The aim is to establish, by PBEsol calculations in VASP 6.6.1, the biaxial strain in the (001) plane at which the maximum zone-centre phonon frequency without LO shift of GaN (zinc blende) equals 519.51 cm⁻¹ to within 1.00 cm⁻¹. Calculations can only be run at the following settings: 0, +1, +2 and +3 %.

A first calculation at +1 % yields 529.23 cm⁻¹.

That is too high. To establish the direction, a second run at +3 % was made, giving 516.92 cm⁻¹.

With the target bracketed by +1 % and +3 %, the next run was made at +2 %: 523.30 cm⁻¹.

The target of 519.51 cm⁻¹ falls between the results for the neighbouring settings +2 % and +3 %. Neither is within tolerance, so the search closes with no setting found. The best available is +3 % at 516.92 cm⁻¹, and a straight-line estimate puts the target near +2.6 %.